Among 12 cadmium-doped crystals that contain nitrogen, one with a substitution energy of 3.75 eV, within 0.20 eV, was sought. Candidates were calculated one after another with MACE-MPA-0 in MACE.

Values of distance to the site's neighbours for all candidates were available from earlier calculations and are tabulated below.

```
candidate   crystal structure                                                                defect  mean distance to neighbours (Å)
Sc2AlN3                 P-3m1                                            Cd-doped, cell of 24 atoms                           2.2997
Al2Ga3InN6               P3m1                                            Cd-doped, cell of 36 atoms                           2.2340
BN                zinc blende                                            Cd-doped, cell of 54 atoms                           1.9531
Zn3N2                    Ia-3                                            Cd-doped, cell of 40 atoms                           2.3059
AlGaIn2N4                 I-4                                            Cd-doped, cell of 32 atoms                           2.2431
AlGaB2N4                 P3m1                                            Cd-doped, cell of 32 atoms                           2.0879
Y2InN3                 I4/mmm                                            Cd-doped, cell of 30 atoms                           2.5457
Al3GaIn2N6               P3m1                                            Cd-doped, cell of 48 atoms                           2.1844
GaN                  wurtzite  Cd-doped, +4.5% biaxial strain in the (0001) plane, cell of 36 atoms                           2.2442
AlGa4N5                   R3m                                            Cd-doped, cell of 40 atoms                           2.1648
GaAl3N4                    Pm                                            Cd-doped, cell of 32 atoms                           2.2000
Sc3InN4                P4/mmm                                            Cd-doped, cell of 32 atoms                           2.3695
```

Earlier results for cadmium-doped crystals that contain nitrogen showed that those with a larger distance to the site's neighbours mostly had a lower substitution energy. This trend guided the choice of candidates.

First, Cd-doped AlGa4N5 was calculated. Its substitution energy came out as 3.09 eV. Below target, so the search moved to a smaller distance to the site's neighbours: Cd-doped AlGaB2N4 (2.0879 Å) gave 3.80 eV. The match was found here, after two runs.